Which of 8 crystals of space group R3m that contain sulfur has a mean nearest-neighbour distance of 2.672 Å within 0.010 Å? To answer this, the mean nearest-neighbour distance was calculated candidate by candidate using PET-OMat-S+D3(BJ) in UPET 0.3.1.

The mean atomic mass of each candidate, known beforehand, is listed below.

```
candidate  mean atomic mass (u)
CdZnS2                       60
HgS                         116
Zn3HgSeS3                    71
ZnS                          49
Cd3HgTe3S                   119
In4TeSe2S                    97
ZnBeTeS                      59
CdS                          72
```

Among crystals of space group R3m that contain sulfur, a higher mean atomic mass has mostly gone with a larger mean nearest-neighbour distance in earlier results, and the selection was made accordingly.

The search starts with CdZnS2, which gives 2.382 Å.

The result is too low. The next candidate, HgS, has a higher mean atomic mass (116 u) and gives 2.562 Å.

Since the value falls short of the target, Cd3HgTe3S was taken next because of its higher mean atomic mass of 119 u. The result is 2.666 Å.

The result matches the target of 2.672 Å within the tolerance, so this is the crystal sought.